Target volume per atom of TiAlCoAg (P4mm): determination of the biaxial strain in the (001) plane

Calculations with WC in GPAW 26.7.0 determine the biaxial strain in the (001) plane at which the volume per atom of TiAlCoAg (P4mm) comes to 13.946 Å³, within 0.010 Å³. The choice of setting is restricted to -3.6, -2.4, -1.2 and 0 %.

The search begins at 0 %, giving 14.111 Å³. So far the value is too high, and stretching a crystal usually gives it more volume. This points to -1.2 %, which gives 14.043 Å³. A linear estimate from the last two runs puts the target near -2.9 %. The closest setting available is -2.4 %, which gives 13.951 Å³. This meets the target within the tolerance, and no further runs are needed.